Volume per atom of Al2InFe3Co6 (Immm) as a function of strain along [100] under uniaxial stress

The strain along [100] under uniaxial stress is varied until the calculated volume per atom of Al2InFe3Co6 (Immm) comes within 0.005 Å³ of 11.645 Å³. All runs use PBEsol in the unnamed code. Results may be obtained at -2.25, -1.5, -0.75 and 0 %, but not at intermediate or other settings.

The search begins at 0 %, where the result is 11.678 Å³. At this stage the result was too high. It is known that stretching a crystal usually gives it more volume. Accordingly, the search moved to -0.75 %, where the calculated value was 11.643 Å³.

This result lies within the tolerance, and the search ended. By interpolation between the calculated points, the setting for exactly 11.645 Å³ is about -0.707 %.